Among 8 crystals of two elements, we looked for one with a band gap of 3.08 eV, within 0.10 eV. The band gap was calculated with GLLB-SC in GPAW, candidate by candidate. We did not relax the structures here. That had been done earlier with r2SCAN+rVV10. For each candidate, the mean atomic mass was known in advance. The table gives it.

```
candidate,structure,mean atomic mass (u)
B2Te3,R-3c,81
BN,P6_3/mmc,12
AlN,P6_3/mmc,20
SnO,Pmn2_1,67
WTe2,P6_3/mmc,146
PbTe,Cmcm,167
SnSe,Pnma,99
GaN,P6_3/mmc,42
```

For crystals of two elements, earlier data linked mean atomic mass and band gap. A higher mean atomic mass mostly came with a smaller band gap. That guided which candidate we tried.

First came PbTe. Its band gap was 1.32 eV. This was too low. We picked SnSe, with a lower mean atomic mass of 99 u. The result was 1.25 eV. SnSe moved the result away from the target, contrary to the rule. Other things besides mean atomic mass mattered. The search went on. Since the result falls short, SnO is chosen for its lower mean atomic mass of 67 u. Result: 2.55 eV. We drew a straight line through the last two results. It reached the target at a mean atomic mass of about 54 u. The closest remaining candidate was GaN (42 u). It gave 3.06 eV. That was within the tolerance, so this crystal was the one sought. No more crystals were tried.